Finding the pressure that gives PtSi (Pnma) the wanted mean nearest-neighbour distance

The goal is a mean nearest-neighbour distance of 2.4244 Å for PtSi (Pnma), within 0.0006 Å. We vary the pressure and calculate each setting with MACE-MPA-0 in MACE. We can run the calculations only at 0, 5, 10 and 20 GPa.

The first run, at 0 GPa, gives 2.4277 Å. The current value is too high. Physics tells us that pressure usually brings the atoms closer together. On that basis we pick 5 GPa next and get 2.4261 Å.

Fitting a straight line to the last two runs puts the target near 10.3 GPa. We take 10 GPa, the closest setting, which yields 2.4247 Å. That is within the tolerance, so no further runs are needed.